At which strain along [100] under uniaxial stress does the density of TaAlRu2 (P4/mmm) reach 11.421 g/cm³, within 0.008 g/cm³? I answer this with PBE calculations in VASP 6.6.1. The settings I can compute are limited to -1.5, -0.75, 0, +0.75 and +1.5 %.

The first run, at 0 %, gives 11.499 g/cm³.

So far the result is too high. Because stretching a crystal usually lowers its density, the next run used +1.5 %. It gives 11.416 g/cm³.

This result lies within the tolerance of the target, and I stop after two runs.